Calculations with PBE+D3(BJ) in Quantum ESPRESSO are run on 10 crystals that contain beryllium in turn. The aim is a band gap of 1.99 eV. The tolerance is 0.06 eV. Structure relaxation was done in a separate step with PBEsol.

For all candidates, the mean atomic mass is known in advance. It is listed in the following table.

| candidate | structure | mean atomic mass (u) |
|---|---|---|
| MgZn2Be2O5 | Cm | 25 |
| Be3CdTe3Se | Pmm2 | 75 |
| Be4Te3Se | P-43m | 62 |
| BeCd2 | C2/c | 78 |
| Be2CdHgS4 | P3m1 | 57 |
| BeSe | zinc blende | 44 |
| Be2TeSe | P-4m2 | 56 |
| BeTe | zinc blende | 68 |
| Be4TeSe3 | P-43m | 50 |
| Be2Cd4Se3S3 | P3m1 | 67 |

Among crystals that contain beryllium, a higher mean atomic mass mostly goes with a smaller band gap. The search uses this to choose the next candidate.

Candidate one is Be4Te3Se. It yields 1.89 eV. The value falls short of the target. A crystal with a lower mean atomic mass is chosen next: Be2CdHgS4, at 57 u. It gives 0.94 eV. The result for Be2CdHgS4 does not follow the rule of thumb. It lies further from the target. Other factors besides the mean atomic mass matter. Since the value is too low, the next crystal needs a lower mean atomic mass. BeSe has a mean atomic mass of 44 u. Its calculated value is 2.61 eV. A straight line through the last two results puts the target at a mean atomic mass of about 49 u. Among the remaining candidates, Be4TeSe3 comes nearest, at 50 u. It gives 2.00 eV. The sought crystal has been found. No further candidates are checked.